# Finding the share of Mo replaced by Cr that gives TiMoN2 (P-6) a target formation energy

This page tracks a search for the share of Mo replaced by Cr that brings the formation energy of TiMoN2 (P-6) to −1.0155 eV/atom within 0.0060 eV/atom, with each run done in VASP 6.6.1 at the PBEsol level. The settings open to us are 0, 33.3, 66.7 and 100 %, and no runs are possible in between.

The first run, at 33.3 %, gives −1.0867 eV/atom. Since the value is too low and one point alone gives no direction, we try 66.7 % next, which yields −1.0511 eV/atom.

The change was in the right direction but not large enough, so the next run at 100 % goes further and gives −1.0134 eV/atom. That is close enough to the target of −1.0155 eV/atom, and no further runs are needed.

Here is the full list of runs from this page, kept in the order we ran them.

| share replaced (%) | formation energy (eV/atom) |
|---|---|
| 33.3 | −1.0867 |
| 66.7 | −1.0511 |
| 100 | −1.0134 |